This search varies the share of Mo replaced by Nb for PtMo3 (Pm-3n). The target is a formation energy of -0.1117 eV/atom, give or take 0.0200 eV/atom. The calculations use r2SCAN in GPAW. We can run at 0, 16.7, 50, 83.3 and 100 %. No other settings are possible.

The search begins with a run at 16.7 %, which gives -0.1622 eV/atom. The value is below the target. The direction is not yet known, so a second run follows at 50 %. It gives -0.2949 eV/atom.

A straight line through the last two runs reaches the target at about 4 %. The nearest available setting is 0 %. It gives -0.1029 eV/atom. This result meets the target. The search stops after three runs.